**Dependence of the Fermi velocity of InAg3 (Cu3Au type) on biaxial strain in the (110) plane**

A series of RPBE calculations with ABINIT was used to identify the biaxial strain in the (110) plane at which the Fermi velocity of InAg3 (Cu3Au type) comes to 12.515 ×10⁵ m/s, within 0.010 ×10⁵ m/s. Structural relaxation had been carried out beforehand using PBEsol. Calculations are available only at the following settings: 0, +0.5, +1 and +1.5 %.

The search started at +1 % with a result of 12.395 ×10⁵ m/s. The result is too low. Because one run does not reveal the trend, a further calculation at +1.5 % was carried out, giving 12.317 ×10⁵ m/s. Drawing a straight line through the two most recent runs gives an estimate of about +0.23 %. The nearest setting available is 0 %, which yields 12.521 ×10⁵ m/s. This agrees with the target of 12.515 ×10⁵ m/s within the tolerance, and the search ends after three runs.